The search covers 13 films that contain indium. For each candidate, UPET calculates the surface energy with PET-MAD-S 1.6. The target is 0.59 J/m², with a tolerance of 0.02 J/m². For each candidate, the mean nearest-neighbour distance is already known from earlier calculations. The table shows these values.

```
candidate         crystal structure    film  mean nearest-neighbour distance (Å)
Ga2In3As2P3(010)               Imm2   4.1 Å                               2.4184
NbInSi2(11-20)                  R3m   3.4 Å                               2.5086
In3AsP2(100)                 I4/mmm   3.9 Å                               2.5427
GaInP2(11-20)                   R3m   8.1 Å                               2.3855
In2BiP(11-20)                   R3m   6.6 Å                               2.6444
Sc3AlInN5(110)                 I4mm   8.9 Å                               2.1167
Ga2InSb2P(11-20)               P3m1   6.5 Å                               2.5302
InAuTe2(11-20)                 P3m1   4.5 Å                               2.6792
In4AsP3(010)                     Cm   4.2 Å                               2.5030
In2SbP(11-20)                  P3m1   6.7 Å                               2.6034
InC(0001)                  P6_3/mmc  10.0 Å                               2.2235
Ga2InP3(110)                 Cmc2_1   3.9 Å                               2.3227
Ga3In2P5(010)                    Cm   6.0 Å                               2.3789
```

Among films that contain indium, a larger mean nearest-neighbour distance mostly goes with a lower surface energy. The search uses this to choose the next candidate. Candidate one is Ga2InSb2P(11-20). It yields 0.48 J/m². Since the value is too low, the next crystal needs a smaller mean nearest-neighbour distance. In4AsP3(010) has a mean nearest-neighbour distance of 2.5030 Å. Its calculated value is 0.53 J/m². The target is higher than this result. The next choice is Ga2In3As2P3(010), whose mean nearest-neighbour distance is smaller, at 2.4184 Å. It gives 0.56 J/m². The linear estimate through the last two points is a mean nearest-neighbour distance of about 2.3338 Å. No remaining candidate matches it exactly. Ga2InP3(110) is nearest, at 2.3227 Å, and gives 0.59 J/m². This crystal is the one that was looked for. The search ends here.